The aim is to find the biaxial strain in the (001) plane at which the band gap of TaPb2BiO6 (Amm2) reaches 2.246 eV, within 0.009 eV. This is determined by calculations with HSE06@PBE in GPAW. Prior to these calculations, all structures were relaxed with PBEsol. The set of admissible settings is restricted to -2.25, -1.5, -0.75 and 0 %.

A first calculation is carried out at -2.25 %. It gives 2.141 eV. At the extreme setting used first, the computed value is too low. The remaining settings lie on a single side, and -0.75 % is taken next. It gives 2.274 eV. Since the results at -2.25 % and -0.75 % bracket the target, a run at the intermediate setting -1.5 % follows, yielding 2.251 eV. The result matches the target within the tolerance, and the workflow stops after three runs. From the runs on either side, the setting that gives exactly 2.246 eV is estimated by interpolation to be about -1.534 %.